**Search among crystals that contain tellurium for a target effective electron mass**

Among 12 crystals that contain tellurium, one with an effective electron mass of 0.225 mₑ within 0.020 mₑ is sought. PBEsol calculations in GPAW treat one candidate at a time. The crystal structures were relaxed beforehand with PBE.

The following values of minimum direct gap come from earlier calculations on the candidates.

```json
[
  {"candidate": "Mg6TeSe2S3", "structure": "P3m1", "minimum direct gap (eV)": 1.26},
  {"candidate": "MgCd3Te4", "structure": "Amm2", "minimum direct gap (eV)": 0.83},
  {"candidate": "MgZn3Te2S2", "structure": "P3m1", "minimum direct gap (eV)": 0.41},
  {"candidate": "Mg2Cd2Te3Se", "structure": "Amm2", "minimum direct gap (eV)": 1.03},
  {"candidate": "Ba2TeO", "structure": "R-3m", "minimum direct gap (eV)": 1.44},
  {"candidate": "ScSbTeS2", "structure": "Imm2", "minimum direct gap (eV)": 0.70},
  {"candidate": "Li3TaTe4O12", "structure": "P1", "minimum direct gap (eV)": 3.11},
  {"candidate": "Zn2Cd2TeSe3", "structure": "Pmm2", "minimum direct gap (eV)": 0.31},
  {"candidate": "InTlTe2", "structure": "I4/mcm", "minimum direct gap (eV)": 0.65},
  {"candidate": "Ru2Sb2TeS", "structure": "P2_1", "minimum direct gap (eV)": 0.80},
  {"candidate": "Zn3CdTe3S", "structure": "Pmm2", "minimum direct gap (eV)": 0.49},
  {"candidate": "BaZrAg2Te4", "structure": "Cmm2", "minimum direct gap (eV)": 1.50}
]
```

The candidates are crystals that contain tellurium. Earlier results for crystals that contain tellurium indicate that a larger minimum direct gap mostly comes with a larger effective electron mass, and this guides which candidate is tried.

First candidate: BaZrAg2Te4, giving 0.461 mₑ. Too high: the search moves to a smaller minimum direct gap, choosing Mg2Cd2Te3Se (1.03 eV). The result is 0.116 mₑ. Linear estimate: a minimum direct gap of about 1.18 eV. The nearest remaining candidate, Mg6TeSe2S3 (1.26 eV), gives 0.218 mₑ. Mg6TeSe2S3 meets the target with 0.218 mₑ, after three runs.